Which of the crystals that contain oxygen has the wanted effective electron mass?

Using PBE in CP2K, we calculate the effective electron mass of 9 crystals that contain oxygen one at a time until one reaches 1.591 mₑ, within 0.020 mₑ.

Previous calculations supply the band gap for all candidates, which the table shows.

```
candidate    structure  band gap (eV)
LiIO4           I4_1/a           2.25
SnCO4             P2_1           1.70
Sr2ScTaO6       P4/mmm           1.35
Al3Ga4InO12      P-3m1           2.16
Al2GeO5           Pnma           3.57
KLaTaBiO6         P4mm           1.65
Si3SO8              C2           4.14
CaZrAl2O6       P4/mmm           1.77
BiNO4         I4_1/amd           2.31
```

Among crystals that contain oxygen, a larger band gap mostly goes with a larger effective electron mass, according to earlier results. This guides our next pick. Our first choice, BiNO4, yields 0.752 mₑ. We need a higher value, so we choose Si3SO8, with a larger band gap of 4.14 eV. Its result is 1.601 mₑ. With this crystal the search is complete after two runs, since it is the one we are looking for.